Using the unnamed code with PBE, we search for the share of Ni replaced by Co at which Ni2O3 (R-3c) reaches a formation energy of −1.036 eV/atom, within 0.010 eV/atom. Calculations are available only at the following settings: 0, 25, 50, 75 and 100 %.

Our starting point is 25 %, which gives −0.842 eV/atom. The result is too high, but one run says nothing about the direction. A second run at 0 % gives −0.764 eV/atom.

Since the last step went the wrong way, we switch to the other side. At 75 % the result is −0.970 eV/atom. A straight line through the last two runs reaches the target at about 99 %. The nearest available setting is 100 %, which gives −1.042 eV/atom. This is within the tolerance of the target, so the search ends here.